Calculations with PBE in VASP 6.6.1 are used to find out which strain along [110] under uniaxial stress brings the volume per atom of CsSnIBr2 (P4/mmm) to 43.732 Å³, to within 0.030 Å³. No settings other than -2, -1, 0, +1 and +2 % can be used in the calculations.

The first run, at 0 %, gives 44.021 Å³. Because stretching a crystal usually gives it more volume, and the value at this point is too high, it makes sense to move to −2 %. This run gave 43.713 Å³. The result is within the tolerance, so the search is complete after two runs.